Our goal here: an ionisation energy of 4.771 eV for Ge (diamond), within 0.050 eV, by choosing the right thickness of a hydrogen-capped film with (001) faces. All runs are done with RPBE in VASP 6.6.1. Before running these calculations, we relaxed all structures with PBE. The settings we are able to run are 4.3, 8.6, 13 and 17.3 Å, and no others.

Our starting point is 4.3 Å, with a result of 5.406 eV. The first run used the setting at one end of the range, and its result was already too high. That leaves only the settings on one side, so the next run uses 13 Å, which gives 4.566 eV. Since the target falls between the runs at 4.3 Å and 13 Å, the next run is at 8.6 Å, between the two. The result is 4.772 eV. The result lies within the tolerance, which completes the search.